At what volume per atom does the pressure of B (fcc) reach -7 GPa, to within 2 GPa? We answer this with BLYP calculations in VASP. Calculations are available only at 5.828, 6.071, 6.314 and 6.799 Å³, so the answer has to be one of these settings.

The first run, at 6.071 Å³, gives 0 GPa.

The value so far is too high. Since a smaller volume means a higher pressure, the next setting to try is 6.314 Å³, which gives -8 GPa.

The result is therefore acceptable and no further runs are needed.

For the record, interpolating between the runs gives about 6.284 Å³ as the setting for exactly -7 GPa.